## Which of the crystals that contain boron has the wanted refractive index at 589 nm with excitons

This section searches 9 crystals that contain boron for a refractive index at 589 nm with excitons of 2.337, with a tolerance of 0.010. The calculations use HSE06+BSE in VASP and proceed candidate by candidate. The crystal structures had been relaxed beforehand with a different method, r2SCAN+rVV10. For each candidate, the mean atomic mass is known in advance, as listed below.

| candidate | mean atomic mass (u) |
|---|---|
| Ga2BN3 (Amm2) | 32 |
| BN (P6_3/mmc) | 12 |
| BS (R-3m) | 21 |
| BN (zinc blende) | 12 |
| BN (wurtzite) | 12 |
| AlB2N3 (Cm) | 15 |
| BN (R3m) | 12 |
| GaB2N3 (Amm2) | 22 |
| Ga5BN6 (P-62m) | 37 |

Earlier results for crystals that contain boron show that those with a higher mean atomic mass mostly have a higher refractive index at 589 nm with excitons. This trend guides the choice of the next candidate.

1. The first candidate is BS. Its refractive index at 589 nm with excitons comes out as 2.660.
2. The value lies above the target. A lower mean atomic mass is called for, and BN (P6_3/mmc), at 12 u, gives 2.183.
3. A linear estimate gives a mean atomic mass of about 15 u for the target. Of the candidates left, AlB2N3 lies closest, at 15 u. It gives 2.331.

With this result the target is met within the tolerance. This crystal is the answer, and the search took three runs.